### Screening crystals of the CdI2 type for a chosen minimum optical phonon frequency

I look among 9 crystals of the CdI2 type for one with a minimum optical phonon frequency of 476.7 cm⁻¹, to within 10.0 cm⁻¹. Each candidate is calculated in turn with rVV10 in the unnamed plane-wave code.

For each candidate the bulk modulus is already known from earlier calculations, as follows.

| candidate | bulk modulus (GPa) |
|---|---|
| PtSe2 | 54 |
| CoCl2 | 29 |
| SiSe2 | 40 |
| NiO2 | 79 |
| ZrTe2 | 30 |
| SnSe2 | 35 |
| MgCl2 | 25 |
| SiS2 | 46 |
| SiO2 | 91 |

Earlier results for crystals of the CdI2 type show that those with a higher bulk modulus mostly have a higher minimum optical phonon frequency. I use this to choose the next candidate. I start with MgCl2: 154.1 cm⁻¹. Too low. I switch to a higher bulk modulus, choosing NiO2 at 79 GPa: 472.1 cm⁻¹. It matches 476.7 cm⁻¹ within the tolerance, so this is the crystal I wanted.